The median optical transition energy of MoSi2 (P6_222) is to be brought to 2.84 eV, within 0.05 eV, by choice of the share of Si replaced by Ge. Runs at several settings are calculated with r2SCAN in VASP 6.6.1. The runs are restricted to 0, 33.3, 50 and 83.3 %.

A first run at 50 % gives 2.66 eV. This lies below the target. To see which way to go, a second run is made at 83.3 %, which gives 2.23 eV. About 36 % is obtained as a linear estimate from the last two runs. 33.3 % is the nearest setting available, and 2.85 eV is found there. With this, the target of 2.84 eV is met within the tolerance, and the search is ended.